This search determines the strain along [010] under uniaxial stress that brings the mean nearest-neighbour distance of TiCdH3F3 (Pmmm) to 1.835 Å, within 0.001 Å. Calculations use PBEsol and are performed in GPAW 26.7.0. Runs are available only at the following settings: -2.4, -1.2, 0, +1.2 and +2.4 %.

The first run is made at 0 % and gives 1.844 Å. As stretching a crystal usually moves its atoms apart, a value that is too high indicates on which side to continue. The next run uses −1.2 % and yields 1.840 Å.

From a linear estimate the target lies at about −2.7 %. At −2.4 %, the nearest available setting, the value is 1.835 Å. This value lies within the tolerance around the target of 1.835 Å, so the search stops here.